# Setting the mean nearest-neighbour distance of AlCuI4 (single layer) by varying the biaxial strain in its plane

Using MACE-MPA-0 in MACE 0.3.16, we search for the biaxial strain in its plane at which the mean nearest-neighbour distance of AlCuI4 (single layer) equals 2.7873 Å, give or take 0.0006 Å. Calculations are available only at -0.5, 0, +0.5 and +1 %, so the answer has to be one of these settings.

Starting at -0.5 %, we find 2.7753 Å. With the value too low, the relevant fact is that stretching a crystal usually moves its atoms apart. Accordingly the next run uses +0.5 %, giving 2.7835 Å.

A straight line through the last two runs reaches the target at about +0.96 %. The nearest available setting is +1 %, which gives 2.7869 Å. This lies within the tolerance, so 2.7873 Å counts as reached after three runs in total.